Using WC in SIESTA 5.4.2, we calculate the formation energy of 15 crystals that contain strontium one by one until one reaches -3.382 eV/atom within 0.070 eV/atom. Earlier calculations have already provided the volume per atom of every candidate:

| candidate | volume per atom (Å³) |
|---|---|
| Sr3Bi2O8 (R-3m) | 16.88 |
| SrCaNb2O6 (P4/mmm) | 12.85 |
| Sr6Ca3La5 (Pm) | 41.38 |
| BaSrZn2O4 (Amm2) | 14.49 |
| Sr2ZrTiO6 (Fm-3m) | 12.94 |
| Sr2SO (R-3m) | 21.36 |
| SrTiO3 (R-3c) | 11.85 |
| SrCaPBr (P4/mmm) | 27.73 |
| SrCaPt3O8 (R3m) | 13.70 |
| Sr2Pt3O8 (R-3m) | 14.25 |
| SrZr2PbO6 (Cmmm) | 13.90 |
| Sr2LaTaO6 (Pmm2) | 16.94 |
| Sr2TiNbO6 (P4/mmm) | 12.49 |
| Sr2TaFeO6 (P4/mmm) | 12.35 |
| SrHfTiPbO6 (F-43m) | 12.93 |

The choice is guided by earlier results for crystals that contain strontium: there, a larger volume per atom mostly means a higher formation energy.

Sr2Pt3O8 comes first and gives -1.504 eV/atom.

Since the value is too high, we pick SrTiO3, whose volume per atom is smaller at 11.85 Å³. The result is -3.378 eV/atom.

With the target, -3.382 eV/atom, met, this is the crystal sought. The search ends after two runs.